Using PBEsol in Quantum ESPRESSO, we search for the biaxial strain in the (001) plane that brings the bulk modulus of GaAs (zinc blende) to 74.7 GPa, accepting any result within 0.9 GPa. Only the settings -4.5, -3, -1.5 and 0 % are available for runs.

The first run, at 0 %, gives 69.8 GPa.

The first run already used the setting at the end of the range, and its value came out too low. Only settings on one side remain, so the next run used -1.5 %, which gave 75.2 GPa.

This lies close enough to the target value of 74.7 GPa, so no further runs are needed.